# Search over strain along [11-20] under uniaxial stress for a target minimum direct gap in AlN (wurtzite)

This record follows a search for the strain along [11-20] under uniaxial stress that brings the minimum direct gap of AlN (wurtzite) to 4.27 eV, within 0.01 eV. All runs used PBEsol in VASP. Keep in mind that runs exist for -2.25, -1.5, -0.75 and 0 % only.

The search begins with a run at 0 %. The result is 4.11 eV.

With the first run at the edge of the range and its value too low, there is just one direction left. We continue with -0.75 % and obtain 4.17 eV.

A straight line through the two latest points meets the target at roughly -2.00 %, so the next run is at the nearest available setting, -2.25 %. It yields 4.27 eV.

That is close enough to the target of 4.27 eV, and the search ends after three runs.